The aim is to find the pressure at which the lattice parameter a of CsCaBr3 (cubic perovskite) reaches 5.6598 Å, within 0.0200 Å. This is determined with PBE calculations in GPAW. Runs are available at 0, 1.5, 3 and 6 GPa and at no intermediate or further settings.

The run at 0 GPa is the first and gives 5.7712 Å. It is known that pressure usually shortens the lattice parameters. With the current value too high, this points to 1.5 GPa as the next setting. The run gave 5.6462 Å.

This is sufficiently close to the target of 5.6598 Å, so the search ends after two runs. By interpolation between the runs, the value 5.6598 Å corresponds to about 1.34 GPa.